Target: a density of states at the Fermi level of 0.305 states/eV per atom for TiMoS4 (P-6m2), with a tolerance of 0.001 states/eV per atom. We vary the pressure and calculate each case with optB88-vdW in VASP 6.6.1. Before these calculations, the structures had been relaxed with PBE+D3(BJ). The available runs are at 0, 2, 4 and 6 GPa only.

Run one, at 4 GPa: 0.301 states/eV per atom. This is below the target, and one run is not enough to know which way to move. At 0 GPa the result is 0.227 states/eV per atom. We stepped the wrong way, so we turn around to 6 GPa. The result is 0.308 states/eV per atom. 4 GPa and 6 GPa are neighbouring settings, and the target of 0.305 states/eV per atom lies between their results. Neither result is within the tolerance, though. The closer one is 6 GPa, at 0.308 states/eV per atom. A straight line between the two results reaches 0.305 states/eV per atom at about 5.1 GPa.